# Determination of the pressure at which I (I4/mmm) attains a target Fermi velocity

It was to be determined at which pressure the Fermi velocity of I (I4/mmm) comes to 13.576 ×10⁵ m/s within 0.050 ×10⁵ m/s. Calculations were performed with VASP 6.6.1 at the r2SCAN+D3(BJ) level. The accessible settings are restricted to 0, 2, 4 and 6 GPa, and no runs are possible at any other value.

The search was started at 0 GPa. The result was 12.861 ×10⁵ m/s. A value below the target was obtained in the first run, which used a setting at one end of the range. The search is therefore continued on the one remaining side, with 2 GPa. The result is 13.277 ×10⁵ m/s. Drawing a straight line through the last two points yields about 3.4 GPa for the target. The next run was therefore performed at 4 GPa, giving 13.585 ×10⁵ m/s. The tolerance is met, and the search is concluded with three runs in total.